### Looking through crystals that contain aluminium for a set band gap

The task is to find, among 9 crystals that contain aluminium, one with a band gap of 1.510 eV, give or take 0.100 eV. Each candidate is calculated in turn with PBE+D3 in SIESTA. These calculations start from structures relaxed with LDA.

We already know the mean atomic mass of all candidates. Here it is:

| candidate | mean atomic mass (u) |
|---|---|
| Al2GaInO6 (R3) | 33.5 |
| Al3Ga4As7 (Cm) | 63.2 |
| Al2BiAs (R3m) | 84.5 |
| AlGa2InO6 (R3) | 37.7 |
| AlGaIn2Sb4 (Pmm2) | 101.7 |
| AlP (zinc blende) | 29.0 |
| AlN (wurtzite) | 20.5 |
| GaAl3As4 (R3m) | 56.3 |
| Al3InO6 (R3) | 29.2 |

Among crystals that contain aluminium, a higher mean atomic mass usually goes with a smaller band gap. The search uses this as a guide. The search opens with AlGaIn2Sb4. Its band gap is 0.379 eV. The result falls short. We turn to a crystal with a lower mean atomic mass: Al2BiAs, at 84.5 u. Its result is 0.000 eV. The result for Al2BiAs moved away from the target, against the rule of thumb. So the mean atomic mass is not all that counts. The search goes on. A result below the target was obtained, so GaAl3As4 was selected, having a lower mean atomic mass of 56.3 u. The calculation gave 1.446 eV. The result falls within the tolerance. This is the crystal the search set out to find.